# A target maximum zone-centre phonon frequency without LO shift among crystals that contain lithium

This section describes a search over 12 crystals that contain lithium. The target is a maximum zone-centre phonon frequency without LO shift of 1428.2 cm⁻¹, with a tolerance of 8.0 cm⁻¹, and each maximum zone-centre phonon frequency without LO shift is computed with PBEsol in GPAW, one candidate at a time. We start from results that are already available. Earlier calculations give the following values of volume per atom for the candidates.

```
candidate     structure  volume per atom (Å³)
Na3LiS4           P-3m1                20.200
LiSnBi     half-Heusler                30.814
LiBi             P4/mmm                23.193
LiInCl4            R-3m                22.132
LiGaSeS          Pmn2_1                21.706
LiC6             P6/mmm                 8.403
LiCdPd2         Heusler                15.093
RbLi4La          P6/mmm                35.094
Li5Zr2             R-3m                19.318
Li3As          P6_3/mmc                15.986
Li4PCl             R-3m                18.012
Li2ICl             P3m1                26.019
```

In crystals that contain lithium, as earlier results show, the maximum zone-centre phonon frequency without LO shift mostly decreases as the volume per atom becomes larger. This served as our guide in the search. We start with Li5Zr2, which gives 407.3 cm⁻¹. To bring the value up, we take LiCdPd2, which has a smaller volume per atom (15.093 Å³). This gives 356.1 cm⁻¹. The result for LiCdPd2 moved away from the target, against the rule of thumb, so the volume per atom is not all that counts. We continue the search. Since the value is too low, the next choice is LiC6, with a smaller volume per atom of 8.403 Å³. Its result is 1428.7 cm⁻¹. This is the crystal we were looking for, so the search ends here.